For SnO2 (rutile), we searched for the share of Sn replaced by Si at which the maximum zone-centre vibration frequency equals 906 cm⁻¹ to within 2 cm⁻¹, using PET-OMAD-S as implemented in UPET. Only the settings 0, 25, 50, 75 and 100 % are accessible in these calculations.

The first run, at 50 %, gives 852 cm⁻¹. The result is too low, but with only one point the direction of change is unknown. A second run at 100 % gives 911 cm⁻¹.

Now the target is enclosed by the runs at 50 % and 100 %, and the next run is placed between them, at 75 %. It gives 906 cm⁻¹. This value is close enough to the target of 906 cm⁻¹, and no further runs are needed.

The following table gives the complete list of runs, kept in the order in which they were done.

```
share replaced (%),max. vibration at Γ (cm⁻¹)
50,852
100,911
75,906
```